Finding the pressure that gives KCdF3 (cubic perovskite) its target density

This search fixes the pressure for which KCdF3 (cubic perovskite) reaches a density of 4.68 g/cm³, give or take 0.03 g/cm³. Calculations: r2SCAN, the unnamed code. The only settings we can calculate are 0, 3, 6 and 12 GPa.

At 3 GPa the calculation returns 4.28 g/cm³.

The value so far is too low. Since pressure raises the density, the next run moves to 6 GPa, which gives 4.43 g/cm³.

From the last two runs a straight line gives roughly 11.0 GPa. We take 12 GPa as the nearest setting. Result: 4.69 g/cm³.

Done after three runs: 12 GPa yields 4.69 g/cm³, close enough to 4.68 g/cm³.